**Strain along [001] under uniaxial stress needed for a chosen mean nearest-neighbour distance in ZrNbO4 (P4/mmm)**

This search uses PET-OMat-S in UPET to find out at which strain along [001] under uniaxial stress the mean nearest-neighbour distance of ZrNbO4 (P4/mmm) comes to 2.199 Å, within 0.001 Å. The available settings are limited to 0, +0.8, +1.6 and +2.4 %.

The first run, at +1.6 %, gives 2.204 Å. 0 % comes next, because the value is too high and stretching a crystal usually moves its atoms apart. This run gives 2.195 Å. The last two runs, joined by a straight line, suggest about +0.71 %. At +0.8 %, the nearest setting on offer, the result is 2.199 Å. This result is within tolerance, and the search is done.